Tuning the film height of GeBiSbTe4 (single layer) through the biaxial strain in its plane

I ask at which biaxial strain in its plane the film height of GeBiSbTe4 (single layer) reaches 11.150 Å, within 0.010 Å, and answer this with PET-OMat-S calculations in UPET 0.3.1. The settings available to me were 0, +0.5, +1 and +2 %, and I have no results in between.

I begin at +2 %, where I find 10.855 Å. My first result, obtained at one limit of the settings, was below the target. With only one direction left to explore, I ran +1 % next and obtained 11.000 Å. Drawing a straight line through the two most recent results, I place the target at about -0.03 %. The calculation at 0 %, the closest setting available, yields 11.145 Å. This matches the target of 11.150 Å within the tolerance, so I stopped the search after three runs.